## Finding the biaxial strain in the (110) plane that gives Sr3HfTiO7 (I4mm) the wanted mean nearest-neighbour distance

The question here is what biaxial strain in the (110) plane brings the mean nearest-neighbour distance of Sr3HfTiO7 (I4mm) to 2.1449 Å, to within 0.0020 Å. Calculations with PET-OMAD-S in UPET answer it. The settings we could run are -2, -1, 0, +1 and +2 %. Nothing in between was computed.

The first calculation, at -1 %, gives 2.1082 Å. The value so far is too low. Since stretching a crystal usually moves its atoms apart, the next run goes to +1 %, which gives 2.1314 Å. The last two runs, joined by a straight line, hit the target at roughly +2.2 %. +2 % is the nearest setting I can use, and it gives 2.1436 Å. That meets the target of 2.1449 Å within the tolerance. The search is finished.